**K4Cd2CS2 (P4/mmm): adjusting the pressure to reach a set volume per atom**

Problem: at which pressure does the volume per atom of K4Cd2CS2 (P4/mmm) reach 28.11 Å³, within 0.10 Å³? We answer this with revPBE calculations in the unnamed plane-wave code. Calculations are available only at the following settings: 0, 0.5, 1, 1.5 and 2 GPa.

The first run, at 0.5 GPa, gives 28.82 Å³. So far the result is too high. We know that pressure lowers the volume per atom. Following that, the next run uses 1.5 GPa and yields 27.42 Å³. A straight line through the last two runs reaches the target at about 1.01 GPa. The nearest available setting is 1 GPa, which gives 28.08 Å³. With this result inside the tolerance, the search ends after three runs.